### MgSiN2 (Pna2_1) and thickness of a film with (010) faces: a step-by-step search for a wanted mean nearest-neighbour distance

The task is to find the thickness of a film with (010) faces at which MgSiN2 (Pna2_1) has a mean nearest-neighbour distance of 1.7747 Å, give or take 0.0020 Å. We use PBEsol in VASP and try one setting after another. Only 6.5, 9.7, 12.9 and 16.2 Å are available as settings for the runs, and any answer must be chosen from among them.

To get started, we calculate at 16.2 Å and obtain 1.8063 Å. Since the first run sat at the edge of the available settings and its value was too high, all remaining candidates lie on one side. Of these, 12.9 Å comes next, and it gives 1.8011 Å.

We moved the right way, but the target has not been reached yet. The next run, further on at 9.7 Å, gives 1.7926 Å. The value moved toward the target without reaching it, so we take a further step to 6.5 Å. The result is 1.7745 Å. That result is close enough to the target, 1.7747 Å, and the search ends after four runs.